Searching crystals of four elements for a target maximum zone-centre phonon frequency without LO shift

We sought to identify which of 13 crystals of four elements has a maximum zone-centre phonon frequency without LO shift of 220 cm⁻¹, to within 20 cm⁻¹, by calculating the maximum zone-centre phonon frequency without LO shift of one candidate at a time with MACE-MPA-0 in MACE. Below, the candidates are listed together with their previously known mean atomic mass.

| candidate | mean atomic mass (u) |
|---|---|
| Ca3VAs2C (P-6m2) | 47.58 |
| CoNiPtRu (P4mm) | 103.44 |
| Na2Li2TeO (R-3m) | 33.91 |
| YTiAl2O6 (R3) | 28.67 |
| Y4CdAgHg2 (R-3m) | 122.14 |
| SrCaTiO4 (I4mm) | 34.22 |
| Zr2Ge2TeO (P4mm) | 78.55 |
| TiNbPb2O6 (P4/mmm) | 65.12 |
| ZrRuPb2O6 (I4/m) | 70.27 |
| AlInCu2O4 (P2/m) | 41.61 |
| GaSnBO4 (Pnma) | 37.61 |
| ScVAlAs (Pmn2_1) | 49.45 |
| ZrTi3TaN5 (I4mm) | 48.58 |

For crystals of four elements, previous calculations indicate that those with a higher mean atomic mass mostly have a lower maximum zone-centre phonon frequency without LO shift, and the next candidate was chosen on this basis.

1. The first candidate, Zr2Ge2TeO, gave a maximum zone-centre phonon frequency without LO shift of 296 cm⁻¹.
2. Since the value was too high, CoNiPtRu was calculated next, its mean atomic mass of 103.44 u being higher. The result was 210 cm⁻¹.

As the value lies within the tolerance, this is the crystal sought, found after two runs.